This entry searches 10 films that contain bismuth for a minimum direct gap of 1.022 eV, allowing a deviation of 0.080 eV. Each candidate is calculated separately with PBEsol in GPAW.

The mean nearest-neighbour distance of each candidate, known from earlier calculations, is listed in the table below.

```json
[
  {"candidate": "AgBiS2(11-20)", "crystal structure": "R-3m", "film": "8.3 Å", "mean nearest-neighbour distance (Å)": 2.3906},
  {"candidate": "CsBiF6(11-20)", "crystal structure": "R-3", "film": "4.0 Å", "mean nearest-neighbour distance (Å)": 2.1317},
  {"candidate": "In4BiSbP2(11-20)", "crystal structure": "–", "film": "9 Å, Bi at the surface", "mean nearest-neighbour distance (Å)": 2.6077},
  {"candidate": "InBiTe2(11-20)", "crystal structure": "R-3m", "film": "9.0 Å", "mean nearest-neighbour distance (Å)": 2.9999},
  {"candidate": "NbSi2BiO8(100)", "crystal structure": "I-4m2", "film": "6.8 Å", "mean nearest-neighbour distance (Å)": 1.7283},
  {"candidate": "CuBiS2(010)", "crystal structure": "Pnma", "film": "3.9 Å", "mean nearest-neighbour distance (Å)": 2.2777},
  {"candidate": "BiAsO4(001)", "crystal structure": "I4_1/a", "film": "11.6 Å", "mean nearest-neighbour distance (Å)": 1.8341},
  {"candidate": "Bi4PClO4(010)", "crystal structure": "C2/m", "film": "7.7 Å", "mean nearest-neighbour distance (Å)": 2.2720},
  {"candidate": "NbVBi2O8(100)", "crystal structure": "I-4m2", "film": "7.4 Å", "mean nearest-neighbour distance (Å)": 1.8487},
  {"candidate": "Bi2SeO2(101)", "crystal structure": "I4/mmm", "film": "3.7 Å", "mean nearest-neighbour distance (Å)": 2.2719}
]
```

Within films that contain bismuth, earlier calculations show that a smaller minimum direct gap mostly accompanies a larger mean nearest-neighbour distance. Candidates are chosen with this in mind.

The first calculation concerns NbSi2BiO8(100), and the result is 2.192 eV. The value lies above the target. The search therefore turns to Bi2SeO2(101), whose mean nearest-neighbour distance of 2.2719 Å is larger, and obtains 1.966 eV. As the result exceeds the target, the next candidate should have a larger mean nearest-neighbour distance. In4BiSbP2(11-20), with 2.6077 Å, gives 0.873 eV. A smaller mean nearest-neighbour distance is called for, as the last value was too low. For CuBiS2(010), with a mean nearest-neighbour distance of 2.2777 Å, the calculation gives 1.031 eV. This crystal therefore meets the requirement, and the search ends.